**Search of crystals that contain arsenic for a specified value of minimum direct gap**

Calculations with HSE06 in the unnamed code are carried out on 9 crystals that contain arsenic, one at a time, to find one with a minimum direct gap of 2.108 eV, within 0.050 eV. For all candidates, the formation energy has already been calculated. The values are collected below.

```
candidate,formation energy (eV/atom)
MgBeGe2As4 (I-4),-0.264
Al4HgAs4Se (R3m),-0.570
GaB2SbAs2 (P3m1),0.052
AlGaIn2As4 (R3m),-0.425
ScZnAsSe (R3m),-0.962
CaSiAs2 (I-42d),-0.656
Al5Ga3As4P4 (Cm),-0.359
Ga6SbAs4P (P3m1),-0.397
MgSiAs2 (I-42d),-0.407
```

Earlier results for crystals that contain arsenic show that those with a higher formation energy mostly have a smaller minimum direct gap. This relation is used to guide the choice of candidates.

Starting with ScZnAsSe, the result obtained is 2.651 eV.

Being above the target, this result points to a crystal with a higher formation energy. CaSiAs2, whose formation energy is −0.656 eV/atom, gives 2.093 eV.

With this result the search is complete after two runs. The crystal matches 2.108 eV within the tolerance.